Of 13 crystals of three elements, one with an elastic constant C33 of 57.4 GPa, within 9.0 GPa, is sought. Each candidate is calculated in turn with LDA in SIESTA. Values of mean nearest-neighbour distance from earlier calculations are as follows.

| candidate | structure | mean nearest-neighbour distance (Å) |
|---|---|---|
| AgInTe2 | I-42d | 2.73 |
| NaLi5As2 | P3m1 | 2.56 |
| MgZnSe2 | P-6m2 | 2.51 |
| Al2TeSe | P-6m2 | 2.54 |
| InHgO | P4/mmm | 2.37 |
| Ga2TeSe | R3m | 2.48 |
| Mg2PBr | R3m | 2.49 |
| LiBiO3 | R3c | 2.01 |
| CaAs2C | R-3m | 2.06 |
| AgPO3 | R-3 | 1.83 |
| TiVN2 | P-3m1 | 2.07 |
| NaAuSe | P6_3/mmc | 2.76 |
| GaInSe2 | P6_3mc | 2.55 |

Trend for crystals of three elements from earlier results: larger mean nearest-neighbour distance, mostly lower elastic constant C33. The candidates are chosen accordingly.

First, CaAs2C. Result: 78.6 GPa. Too high, so a crystal with a larger mean nearest-neighbour distance is next: TiVN2, with mean nearest-neighbour distance 2.07 Å. It gives 666.8 GPa. The result for TiVN2 moved away from the target, against the rule of thumb. So mean nearest-neighbour distance is not all that counts. The search continues. Since the last result is too high, the next candidate has a larger mean nearest-neighbour distance: NaAuSe, at 2.76 Å, giving 34.4 GPa. Linear estimate from the last two results: mean nearest-neighbour distance about 2.73 Å. Closest remaining candidate: AgInTe2, at 2.73 Å. Result: 64.4 GPa. The result matches the target 57.4 GPa, so this is the crystal looked for. The search stops after four runs.